### Search over biaxial strain in the (100) plane for the in-plane stress of HfTiMo2Si8 (Pm)

The aim was an in-plane stress of -1.9 GPa for HfTiMo2Si8 (Pm), with a tolerance of 0.4 GPa, reached by varying the biaxial strain in the (100) plane. All runs were done in the unnamed plane-wave code at the r2SCAN level. Runs were available for -1.6, -0.8, +0.8 and +1.6 %, and only for these.

At +1.6 %, the starting point, the result was 3.9 GPa. The value so far was too high. Because more stretching needs more tensile stress, the next run used -0.8 %, which gave -2.0 GPa. With this the target of -1.9 GPa was met within the tolerance, and the search stopped.